Here we search 14 crystals of space group P3m1 that contain antimony for one whose shear modulus comes to 14.89 GPa within 1.00 GPa. Calculations with SevenNet-l3i5 in SevenNet are run for one candidate at a time. The following table gives, for each candidate, the mean nearest-neighbour distance found in earlier calculations.

```
candidate   mean nearest-neighbour distance (Å)
AlGaSbAs                                  2.535
Al3SbAsP                                  2.476
In2SbP                                    2.668
AlCo2Ag2Sb                                2.537
Ga2SbAs                                   2.540
AuPdSnSb                                  2.795
Al3SbAs2                                  2.534
AlGa2Sb3                                  2.680
AlGa2Sb2As                                2.585
HfTiSbP                                   2.596
In3Sb2As                                  2.779
In3SbAsP                                  2.667
GaB2SbP2                                  2.109
Ga2InSbAs2                                2.558
```

Our choice was guided by earlier results for crystals of space group P3m1 that contain antimony, which show that those with a larger mean nearest-neighbour distance mostly have a lower shear modulus.

The first candidate is Al3SbAsP, and its shear modulus comes out as 28.31 GPa. That is too high. The next candidate should have a larger mean nearest-neighbour distance, so we choose In3SbAsP, with 2.667 Å, and obtain 19.88 GPa. A linear estimate from the last two results points to a mean nearest-neighbour distance of roughly 2.780 Å. Among the crystals not yet calculated, In3Sb2As is nearest at 2.779 Å, and we obtain 14.12 GPa. With this result the crystal meets the requirement, and the search stops.